Our question is simple to state: what biaxial strain in the (010) plane brings the density of GaIn3Sb2As2 (Cm) to 5.547 g/cm³, to within 0.010 g/cm³? Calculations with r2SCAN in VASP will tell us. Runs are available at -1.2, 0, +1.2 and +2.4 % and at no other settings.

Starting at +2.4 %, the calculation returns 5.363 g/cm³.

A value that is too low can be corrected with some basic physics: stretching a crystal usually lowers its density. So we move to +1.2 %. This gives 5.455 g/cm³.

A straight line through the last two runs reaches the target at about 0.0 %. The nearest available setting is 0 %, which gives 5.546 g/cm³.

This lies within the tolerance, so we are done.